At which biaxial strain in the (001) plane does the minimum direct gap of Sn2SeS3 (P2_1/m) reach 2.319 eV, within 0.010 eV? We answer this with calculations using PBE0@PBE in GPAW 26.7.0. The crystal structures were relaxed beforehand with a different method, PBE+D3(BJ). Runs can be done at -2.25, -1.5, -0.75 and 0 %, and at no other setting.

At −1.5 %, the first run gives 2.214 eV. This is too low. One run does not show which direction to go, so a second run is made at −0.75 %. It gives 2.322 eV. The value is close enough to the target of 2.319 eV, so no further run is needed.